**Tuning the electron affinity of As2Te3 (C2/m) through the number of layers**

To find the number of layers at which As2Te3 (C2/m) attains an electron affinity of 4.260 eV, within 0.010 eV, we performed a series of r2SCAN+D3(BJ) calculations with VASP. The structures entering the calculations were taken from an earlier relaxation with PBE+D3(BJ). Since runs are possible only at 1, 2, 3 and 4 layers, the answer is restricted to these values.

We began at 4 layers, where the calculation yields 4.334 eV. With the first run at the edge of the range giving too high a value, the search could continue in one direction only, and the run at 2 layers then gave 4.210 eV. The target therefore lies between the results at 2 layers and 4 layers, so the next calculation was made at 3 layers, between the two. It gives 4.255 eV. This value lies within the tolerance, so the search was complete after three runs.